### Finding a crystal with a given minimum optical phonon frequency among crystals that contain arsenic

Which of 9 crystals that contain arsenic has a minimum optical phonon frequency of 87 cm⁻¹, within 4 cm⁻¹? We calculate the minimum optical phonon frequency with PET-OMat-S in UPET 0.3.1, one candidate at a time.

For each candidate, the bulk modulus is known from earlier calculations, as shown in the table.

| candidate | structure | bulk modulus (GPa) |
|---|---|---|
| Ga2In3As3P2 | R3m | 54.8 |
| Al2AgAsSe2 | I-4m2 | 55.2 |
| Al4GaAsP4 | Cm | 77.9 |
| Ga5As4P | I-4 | 63.0 |
| Nb3AsP2 | Fdd2 | 176.0 |
| SrFeSnAsO6 | R3 | 77.9 |
| ZnSiAsP | R3m | 67.8 |
| LiBeAs | P4/nmm | 60.1 |
| NiAgAsCl | R3m | 61.0 |

We pick candidates with one trend in mind. In earlier results for crystals that contain arsenic, a higher bulk modulus mostly came with a higher minimum optical phonon frequency.

The first candidate is NiAgAsCl, and its minimum optical phonon frequency comes out as 25 cm⁻¹. We need a higher result, which points to a higher bulk modulus. Al4GaAsP4, with 77.9 GPa, gives 88 cm⁻¹. That is close enough to the target of 87 cm⁻¹, so the search ends with this crystal after two runs.